This search looked for a crystal among 12 crystals of four elements with a formation energy of -2.729 eV/atom, within 0.100 eV/atom. The formation energy was computed one candidate at a time, with AM05 in SIESTA.

Earlier calculations had given the mean nearest-neighbour distance for each candidate, as shown in the following table.

```
candidate,structure,mean nearest-neighbour distance (Å)
AlGaSbAs,P3m1,2.53
InCd2AgSe4,I-42m,2.63
HfTiV2Se8,Cmm2,2.45
Rb3K3Ag2O2,P-4m2,2.93
BaCaRu2O6,Imm2,2.08
Rb2KTa3O9,P3m1,2.13
MgCd2HgSe4,Cm,2.64
Li2TlCuO2,I4mm,2.05
ScAl2InO6,Cm,1.84
Ba2NbAlO6,Fm-3m,2.14
AuSbAsBr,R3m,2.79
K8TiPbO8,P1,2.27
```

The choice was guided by earlier results for crystals of four elements, in which a larger mean nearest-neighbour distance was mostly found together with a higher formation energy. I started with HfTiV2Se8, which gave -0.816 eV/atom. To bring the value down, a candidate with a smaller mean nearest-neighbour distance was needed. The choice was ScAl2InO6, at 1.84 Å, and its result was -2.727 eV/atom. Since this was close enough to -2.729 eV/atom, this crystal was the one looked for and the search ended after two runs.